The question is which strain along [100] under uniaxial stress gives Al2SbAs (C222) a band gap of 1.52 eV, within 0.03 eV. It is answered by calculations with LAK, carried out in VASP. All crystal structures were relaxed beforehand with PBEsol. Calculations are available only at the following settings: -4.5, -3, -1.5 and 0 %.

Starting at 0 %, the result is 1.73 eV. The first run was made at a setting at one end of the range, and its value was too high, so only settings on one side remain. The next run therefore uses -3 %, which gives 1.57 eV. A linear estimate based on the last two runs gives about -3.9 %. Taking the nearest available setting, -4.5 %, the result is 1.43 eV. The search ends without a suitable setting. The target of 1.52 eV lies between the results for the adjacent settings -4.5 % and -3 %, yet both fall outside the tolerance. The closer of the two is -3 %, with 1.57 eV. A straight line between them reaches the target at roughly -3.5 %.